## Which strain along [001] under uniaxial stress gives the wanted transverse strain for Ge2Sn2Te3Se (Cm)

To find the strain along [001] under uniaxial stress that gives Ge2Sn2Te3Se (Cm) a transverse strain of 0.32 % (within 0.03 %), I ran VASP with PBE at several settings. Keep in mind that the settings are limited to -1.5, -0.75, +0.75 and +1.5 %.

First I tried +0.75 %. The result was -0.15 %. The value is too low. From physics, a crystal that is stretched in one direction usually shrinks across it. So the next run uses -1.5 %. The result is 0.31 %. This lies within the tolerance of the target. The search took two runs.